Matching a target lattice parameter a in Cu2O (Pn-3m) by varying the pressure

The lattice parameter a of Cu2O (Pn-3m) is to be brought to 4.181 Å, within 0.009 Å. The required pressure is found by runs with SevenNet-l3i5, done in SevenNet 0.13.0. Available settings: 0, 4, 8 and 16 GPa. No other settings can be run.

First, 16 GPa is tried. It gives 4.096 Å.

The present value is too low. The side to search is set by a known relation: pressure usually shortens the lattice parameters. Accordingly 8 GPa is used. It yields 4.178 Å. The result is close enough to 4.181 Å, and the search is complete.